We want to know at which pressure the lattice parameter a of Si4Ge2SnC3 (P3m1) reaches 3.43 Å, within 0.01 Å. We answer this with PET-MAD-S 1.6 calculations in UPET. Runs are available at 0, 2.5, 5 and 10 GPa and at no other settings.

Starting at 5 GPa, we get a result of 3.40 Å. The value obtained so far is too low. Since pressure usually shortens the lattice parameters, the next run uses 2.5 GPa, which gives 3.43 Å. This is within the tolerance, so the search is complete.